Our aim is a crystal with a longitudinal speed of sound of 6.733 km/s, within 0.100 km/s, among 12 crystals of space group P4/mmm. We calculate candidates one after the other with PET-OMat-S in UPET.

The table below lists the mean atomic mass of each candidate, which is already known.

| candidate | mean atomic mass (u) |
|---|---|
| Al4CuIr5 | 113.26 |
| CrFePt2 | 124.50 |
| LaGa5Fe | 77.62 |
| RbSr3AsSe2 | 83.03 |
| MnCrTe2 | 90.53 |
| Cs2MgPbBr6 | 97.67 |
| Ti3Co | 50.63 |
| CoRuSi2 | 54.04 |
| NaLaBiI | 124.44 |
| NiIr3 | 158.84 |
| Zr2TiNbN4 | 47.41 |
| Al2NiCu | 44.05 |

Earlier results for crystals of space group P4/mmm show that those with a higher mean atomic mass mostly have a lower longitudinal speed of sound, and this guides the choice. We start with Cs2MgPbBr6, which gives 2.735 km/s. Too low. We therefore turn to Zr2TiNbN4, whose mean atomic mass is lower at 47.41 u, and obtain 7.809 km/s. A linear estimate from the last two results suggests a mean atomic mass of roughly 58.07 u. The closest remaining candidate is CoRuSi2, with 54.04 u, whose calculation yielded 6.729 km/s. The result identifies this crystal as the one sought, which completes the search.